## Search over thickness of a film with (110) faces for the surface energy of AlAs (zinc blende)

The thickness of a film with (110) faces at which AlAs (zinc blende) has a surface energy of 0.984 J/m² (tolerance 0.001 J/m²) is determined from a series of PBE+D3(BJ) calculations with CP2K. Calculations are available only at 4.1, 8.1, 12.2 and 16.2 Å.

The search begins at 4.1 Å with a result of 0.813 J/m². Run 1 was placed at a boundary setting and returned a value below the target. All remaining candidates lie on one side of it. The next run, at 8.1 Å, returned 0.966 J/m². The target has not yet been reached in this direction. At 12.2 Å, further on, the value is 0.981 J/m². The last step went in the right direction but not far enough. The next run, at 16.2 Å, gives 0.984 J/m². The deviation from the target 0.984 J/m² is within the tolerance, so the search stops here.